**Search over strain along [100] under uniaxial stress for a target minimum direct gap of Ba3Ti2SnO9 (Pmm2)**

The question addressed is at which strain along [100] under uniaxial stress the minimum direct gap of Ba3Ti2SnO9 (Pmm2) reaches 2.44 eV, within 0.01 eV. This is answered by PBE calculations in VASP 6.6.1. The choice of setting is confined to -0.8, 0, +0.8 and +1.6 %, as runs cannot be performed anywhere else.

A first run was made at 0 %, giving 2.47 eV.

This value is too high, and from a single run the direction of the correction cannot be told, so a second run was made at +0.8 %. It gave 2.44 eV. The value is accepted, since it falls within the tolerance of the target. The search ends after two runs.